This section records a search among 12 crystals that contain oxygen for one with a volume per atom of 10.42 Å³, within 0.20 Å³. Each candidate was calculated in turn with PBEsol in the unnamed plane-wave code. Below, each candidate is listed with its known mean atomic mass.

| candidate | mean atomic mass (u) |
|---|---|
| Gd2TiCoO6 (Fm-3m) | 52 |
| AlHO2 (Pmn2_1) | 15 |
| Na2Al3AgO6 (C2/c) | 28 |
| Sc2AlGaO6 (R3) | 28 |
| LuHO2 (Pmn2_1) | 52 |
| LuV4AgO12 (P-1) | 38 |
| BaTiO3 (Amm2) | 47 |
| CeSO (half-Heusler) | 63 |
| La2ScInO6 (R-3) | 53 |
| ScIn3O6 (R3) | 49 |
| WO (Pm-3m) | 100 |
| InBO3 (R-3c) | 35 |

For crystals that contain oxygen, earlier results indicate that a higher mean atomic mass mostly goes with a larger volume per atom, and I chose the candidates with this in mind.

The first candidate is LuHO2, and its volume per atom comes out as 10.66 Å³. Too high, so I looked for a lower mean atomic mass and took ScIn3O6 (49 u). The result is 12.45 Å³. The rule of thumb failed for ScIn3O6, whose result moved away from the target. The mean atomic mass is not the only factor, so I went on with the search. Since the result is too high, the next candidate has a lower mean atomic mass. I chose InBO3 (35 u), which gives 10.49 Å³. This crystal is the one I was looking for.